Selecting from crystals of four elements by effective electron mass

This search goes through 12 crystals of four elements to find an effective electron mass of 0.30 mₑ, within 0.03 mₑ. One candidate is calculated at a time, using r2SCAN in VASP 6.6.1.

Known values of the minimum direct gap, from earlier calculations, are listed for each candidate below.

\begin{tabular}{lr}
\hline
candidate & minimum direct gap (eV) \\
\hline
Al5GaSb2P4 (Cm) & 0.993 \\
Cd4Te2SeS (R3m) & 0.501 \\
ZrSi5Ge2C4 (R3) & 1.054 \\
Ge2PbTe2Se (Cm) & 0.798 \\
Y3AlInN5 (R3m) & 1.862 \\
LaYSc2O6 (P-3m1) & 3.703 \\
B4SbAsP2 (Pmm2) & 0.946 \\
Na2MgC2O6 (R-3) & 5.323 \\
Cs2NaYF6 (Fm-3m) & 8.102 \\
Ga3In3As5P (Pmm2) & 0.443 \\
Ca2ZrSnO6 (I4/m) & 4.934 \\
Y6ScGaN8 (R-3m) & 1.255 \\
\hline
\end{tabular}

The search relies on a trend seen in earlier results for crystals of four elements. Those with a larger minimum direct gap mostly have a larger effective electron mass. The first calculation, for Ca2ZrSnO6, gives 0.59 mₑ. Since the value is too high, LaYSc2O6 is chosen next for its smaller minimum direct gap, 3.703 eV. It gives 0.95 mₑ. The value for LaYSc2O6 moved the wrong way. The rule of thumb based on the minimum direct gap is only a guide, and the search continues. Since the value is too high, Ga3In3As5P is chosen next for its smaller minimum direct gap, 0.443 eV. It gives 0.03 mₑ. A linear estimate through the last two points gives a minimum direct gap of about 1.400 eV. The nearest candidate still untried is Y6ScGaN8, at 1.255 eV, and it gives 0.30 mₑ. This is the crystal the search was aiming for.